Pressure needed for Mg2Cd4Te3Se3 (P3m1) to reach a target band gap

The task was to find the pressure at which the band gap of Mg2Cd4Te3Se3 (P3m1) reached 0.56 eV, within 0.01 eV. This was determined with PBEsol calculations in Quantum ESPRESSO 7.5. Runs were restricted to 0, 1.5, 3 and 6 GPa.

The search started at 0 GPa, which gave 0.48 eV. Since the first run was already at the limit of the range and gave too low a value, the remaining settings all lay in one direction. 1.5 GPa was selected next. Result: 0.53 eV. A straight line through the last two runs reached the target at about 2.4 GPa. The nearest available setting was 3 GPa, which gave 0.56 eV. This was within the tolerance, and the search ended after three runs.